Which of the crystals of 5 elements has the wanted minimum direct gap

The aim is to find, among 15 crystals of 5 elements, one with a minimum direct gap of 0.98 eV, within a tolerance of 0.20 eV. The calculations use G0W0@PBE in VASP and are done one candidate at a time. All crystal structures were first relaxed with PBE, and the calculations were then done on those structures. The following table lists the known mean atomic mass of each candidate.

```
candidate           mean atomic mass (u)
KSrLaWO6 (F-43m)                    54.5
RbBe2BO3F2 (R32)                    22.3
BaSrHfTiO6 (F-43m)                  54.7
BaCaYTaO6 (F-43m)                   54.3
Hf2PdPtSiGe (Pmm2)                 126.5
LaScAlBiO6 (R3)                     51.6
Ti2PdPtSiGe (Pmm2)                  83.0
MgZnSiGeO6 (R3)                     28.6
SrZrTiPbO6 (Pmm2)                   53.0
KCdCO3F (P-6m2)                     32.9
HfSiGe2N4O2 (P1)                    44.0
BaCaYNbO6 (F-43m)                   45.5
KNaNbSbO6 (F-43m)                   37.3
NaLiNbPS6 (R3)                      34.6
TaNbAl2N4O2 (P1)                    41.6
```

The choice is guided by what earlier results show for crystals of 5 elements: where the mean atomic mass is higher, the minimum direct gap is mostly smaller.

1. The search begins with TaNbAl2N4O2, and the result is 4.54 eV.
2. The result lies above the target, so the search moves to a higher mean atomic mass. Ti2PdPtSiGe, at 83.0 u, gives 1.07 eV.

That matches the target of 0.98 eV, so this crystal is the one sought.